Matching a target minimum direct gap within a set of crystals that contain selenium

The question is which of 8 crystals that contain selenium reaches a minimum direct gap of 1.437 eV within 0.100 eV. Calculations with MVS in VASP address one candidate at a time. All crystal structures come from a prior relaxation with r2SCAN+D3(BJ).

Candidates and their known mean atomic mass:

```
candidate,structure,mean atomic mass (u)
GaInSeS2,Cmc2_1,65.5
BeSe,NiAs type,44.0
Se2C,Pnma,56.7
Bi2SeO5,Aem2,72.1
BeSe,wurtzite,44.0
BeSe,zinc blende,44.0
Ga4Te3Se,Pm,92.6
BeSe,P-3m1,44.0
```

For crystals that contain selenium, earlier results indicate that minimum direct gaps mostly fall as mean atomic masses rise. Candidates are chosen accordingly.

The search begins with BeSe (NiAs type), which gives 3.792 eV. Above target. Bi2SeO5, whose mean atomic mass is higher at 72.1 u, gives 3.543 eV. A candidate with a higher mean atomic mass should bring the value down. The next one is Ga4Te3Se, whose mean atomic mass is 92.6 u, and it gives 1.482 eV. This crystal is the one sought. Search complete.